Among 13 films that contain silicon, I searched for one whose ionisation energy is 5.57 eV to within 0.10 eV. Each candidate was calculated separately with r2SCAN in GPAW 26.7.0. The band gap of each candidate is known from earlier calculations and is listed below.

```
candidate	crystal structure	film	band gap (eV)
ZnSiN2(100)	Pna2_1	5.2 Å	2.64
Al2Si2O7(001)	C2/c	4.4 Å	4.54
Si2Ge2SnC(11-20)	P3m1	7.6 Å	0.16
Ba2Si(111)	antifluorite	4.6 Å	0.37
SiGe2(100)	Imma	4.0 Å, H-capped	2.38
Si3Ge2SnC2(11-20)	P3m1	7.2 Å	0.48
WMoSi2C4(11-20)	P3m1	4.6 Å	0.29
Si3Sn(100)	C2/m	9.9 Å, H-capped	1.20
SiC(11-20)	wurtzite	9.2 Å, H-capped	3.26
SnSiO4(100)	P-42_1m	4.5 Å	3.42
SiGe2Sn(110)	I-42d	4.2 Å, H-capped	2.20
Si2Ge(11-20)	P3m1	7.8 Å, H-capped	1.46
Mg2Si(110)	antifluorite	4.5 Å	0.86
```

Earlier results for films that contain silicon link the two properties: a larger band gap mostly means a higher ionisation energy. I pick the candidate accordingly.

I began with Ba2Si(111), whose ionisation energy I calculated as 2.11 eV. The result is below the target. Next came SnSiO4(100), with a larger band gap of 3.42 eV, which gave 8.32 eV. Linear estimate: band gap of about 2.07 eV. Nearest remaining candidate: SiGe2Sn(110), 2.20 eV. Result: 5.09 eV. A straight line through the last two results puts the target at a band gap of about 2.38 eV. Of the remaining candidates, SiGe2(100) comes nearest (2.38 eV), and it gave 5.09 eV. Since the value falls short of the target, I took ZnSiN2(100), whose band gap is larger at 2.64 eV. The result was 5.61 eV. This crystal is the one I was looking for.